I tried to identify which of 14 crystals that contain aluminium has an effective electron mass matching 0.33 mₑ within 0.02 mₑ. For this I ran r2SCAN calculations in VASP, one candidate at a time. For the geometry of each crystal I used structures relaxed earlier with PBEsol. The following table shows the band gap of the candidates, as known from earlier calculations.

| candidate | band gap (eV) |
|---|---|
| AlIn2As3 (C222_1) | 0.925 |
| ZnAl2S4 (spinel) | 2.913 |
| AlIn2N3 (Cm) | 0.950 |
| AlBiO3 (R-3c) | 2.959 |
| AlGa2In2As5 (Cm) | 0.783 |
| Y2Al4GaInN8 (C2/m) | 1.342 |
| Al2GaInO6 (Pm) | 3.186 |
| Al3InCd2O8 (Cm) | 1.700 |
| La2ScAlO6 (I4/m) | 4.020 |
| AlIn4Sb5 (R3m) | 0.410 |
| Al2SiGeO7 (Cm) | 4.408 |
| MgAl4CdO8 (F-43m) | 4.283 |
| Sc2AlInN4 (P2/m) | 1.841 |
| Ga3AlAs4 (R3m) | 1.156 |

Earlier results for crystals that contain aluminium show that those with a larger band gap mostly have a larger effective electron mass. I used this to guide my choice.

The search started with Ga3AlAs4, whose effective electron mass turned out to be 0.07 mₑ.

Because the result was too low, I looked for a larger band gap and chose AlBiO3 at 2.959 eV. I got 0.44 mₑ.

The value was too high. I therefore picked Sc2AlInN4, with a smaller band gap of 1.841 eV, and got 0.52 mₑ.

For Sc2AlInN4, the value went in the wrong direction, which shows that the band gap alone does not decide the result. I kept on with the search. To bring the result down, I went to Y2Al4GaInN8, which has a smaller band gap (1.342 eV). Its result was 0.23 mₑ.

From a linear estimate based on the last two results, the target should lie near a band gap of 1.514 eV. The closest remaining candidate was Al3InCd2O8, at 1.700 eV, which gave 0.31 mₑ.

I took this crystal as the answer, having made five runs.